On the biaxial strain in the (001) plane required for a given volume per atom of SrRuO3 (Pnma)

This section seeks the biaxial strain in the (001) plane that brings the volume per atom of SrRuO3 (Pnma) to 12.03 Å³ within 0.02 Å³, using a series of PBE calculations in the unnamed plane-wave code. The set of settings at which calculations were possible is limited to -3, -2, -1 and 0 %.

At 0 %, the initial run yields 12.41 Å³. At this stage the result is too high. It is known that stretching a crystal usually gives it more volume, and the search therefore moves to −2 %. This setting gives 12.16 Å³.

On a linear estimate from the last two points, the target should be reached at roughly −3.0 %. At −3 %, the nearest setting available, the calculation gives 12.03 Å³. The target is thus reached within the tolerance, and the search ends here.